We sought the pressure at which the volume per atom of Si3SnC4 (P-43m) reaches 10.968 Å³, within 0.030 Å³, using PBEsol calculations in VASP. Runs can be carried out only at 0, 4, 8 and 12 GPa, with no intermediate settings.

Starting at 8 GPa, we obtain 11.138 Å³.

So far the value is too high. It is known that pressure lowers the volume per atom, and the search therefore continues with 12 GPa, for which we obtain 10.950 Å³. This agrees with the target of 10.968 Å³ within the tolerance, and the search therefore ends here.